### Pressure needed to reach a target volume per atom for YB6 (Pm-3m)

At which pressure does the volume per atom of YB6 (Pm-3m) reach 9.18 Å³, within 0.02 Å³? Calculations with PBEsol in the unnamed plane-wave code answer this. At settings other than 0, 2.5, 5, 7.5 and 10 GPa, no runs can be done.

First run: 0 GPa, giving 9.67 Å³. It is known that pressure lowers the volume per atom. With the current value too high, that points to 5 GPa, and the run there gives 9.42 Å³. By a linear estimate, the target lies at about 9.8 GPa. Running at the nearest setting, 10 GPa, yields 9.19 Å³. The target of 9.18 Å³ is met within the tolerance, and the search is complete after three runs.